### Searching among crystals that contain zinc for a given elastic constant C11

Among 13 crystals that contain zinc, which one has an elastic constant C11 equal to 221.49 GPa, to within 8.00 GPa? We answer this by calculating the elastic constant C11 of candidates in turn, using SevenNet-l3i5 in SevenNet. From earlier calculations, the formation energy of each candidate is already known, as listed below.

```
candidate           formation energy (eV/atom)
Ho2ZnPd (P4/mmm)                       −0.6542
ZnBi2O6 (P4_2/mnm)                     −0.9217
Zn4Te3Se (P3m1)                        −0.5155
MgZn3Cd2O6 (R3)                        −1.4650
Zn2Hg2SeS3 (P3m1)                      −0.4189
ZnCuO2 (P4/mmm)                        −0.6524
MgZnCdO3 (P3m1)                        −1.6402
BaZn4Si3 (P4/mmm)                      −0.1754
Y6ZnAg (P-6m2)                         −0.0453
Mg2ZnCdS4 (P4/mmm)                     −0.9315
Zn3Si2GeP6 (P31m)                      −0.1930
ZnCoRuSi (F-43m)                       −0.3128
Zn2Hg3Se2S3 (R3m)                      −0.3765
```

Among crystals that contain zinc, a higher formation energy has mostly gone with a lower elastic constant C11 in earlier results, and this guides which candidate to try. Take Zn4Te3Se first. Its calculated elastic constant C11 is 72.57 GPa. That is too low, so we turn to a crystal with a lower formation energy: MgZn3Cd2O6, whose formation energy is −1.4650 eV/atom. It gives 152.23 GPa. The target has not been reached, and so the next choice is MgZnCdO3, with a lower formation energy (−1.6402 eV/atom). This gives 225.71 GPa. With this result we have found the crystal sought, and the search ends.